To find the pressure at which Zr3HfS8 (I-42m) has a volume per atom of 20.78 Å³ (within 0.02 Å³), I ran a series of PBE calculations with VASP 6.6.1. The calculations can only be done at 0, 0.5, 1 and 1.5 GPa, not at values in between.

Starting at 1.5 GPa, the calculation yields 20.55 Å³. At this point the result is too low. We know that pressure lowers the volume per atom, so the search moves to 1 GPa, and that run gives 20.66 Å³. From a straight line through the last two runs, the target should be met at around 0.45 GPa. The closest setting is 0.5 GPa, and it gives 20.78 Å³. That meets the target within the tolerance, so we can stop here.